Task: find the share of Sc replaced by Hf at which ScAl2 (cubic Laves) has a lattice parameter a of 7.5559 Å (tolerance 0.0020 Å). Method: r2SCAN, in the unnamed code. Restriction: the setting is limited to 0, 6.25, 12.5 and 25 %.

Run 1 (6.25 %): 7.5467 Å.
The result falls short of the target. To find the direction, a second run is made at 0 %, giving 7.5567 Å.
That meets the target of 7.5559 Å within the tolerance, so no further run is needed.
Interpolating between the runs gives about 0.50 % for exactly 7.5559 Å.